# Search among crystals that contain germanium for a target minimum direct gap

Among 13 crystals that contain germanium, a crystal is sought whose minimum direct gap is 5.957 eV, within 0.200 eV. Each candidate is calculated in turn with HSE06, using VASP 6.6.1. The structures used were those relaxed previously with PBEsol, a separate method.

The following table lists the mean atomic mass of each candidate, which is already known.

<table>
<tr><th>candidate</th><th>mean atomic mass (u)</th></tr>
<tr><td>SiGe (I-4m2)</td><td>50</td></tr>
<tr><td>Ti3GeO8 (Immm)</td><td>29</td></tr>
<tr><td>Cd2GeO4 (I-42d)</td><td>52</td></tr>
<tr><td>Ge2SnSe3 (P3m1)</td><td>83</td></tr>
<tr><td>Si14GePb (P-42m)</td><td>42</td></tr>
<tr><td>SiGe2 (Imm2)</td><td>58</td></tr>
<tr><td>GeC3O8 (C2)</td><td>20</td></tr>
<tr><td>Cu2GeSe3 (Cc)</td><td>73</td></tr>
<tr><td>Si3Ge3N8 (Pm)</td><td>30</td></tr>
<tr><td>Si3GeO8 (Cmmm)</td><td>24</td></tr>
<tr><td>Ge2SiN4 (Imma)</td><td>33</td></tr>
<tr><td>ZrGeO3 (cubic perovskite)</td><td>42</td></tr>
<tr><td>Si5GeP8 (Cc)</td><td>33</td></tr>
</table>

Earlier results for crystals that contain germanium show that those with a higher mean atomic mass mostly have a smaller minimum direct gap. This guides the choice of candidates. First, Ti3GeO8 is calculated, giving 3.051 eV. The result falls short of the target, so the search turns to a lower mean atomic mass. With GeC3O8, whose mean atomic mass is 20 u, the value is 6.362 eV. By a linear estimate from the last two results, the target corresponds to a mean atomic mass of about 21 u. The nearest remaining candidate is Si3GeO8, at 24 u. It gives 5.995 eV. This lies within the tolerance of the target, and the crystal is the one looked for. The search ends after three runs.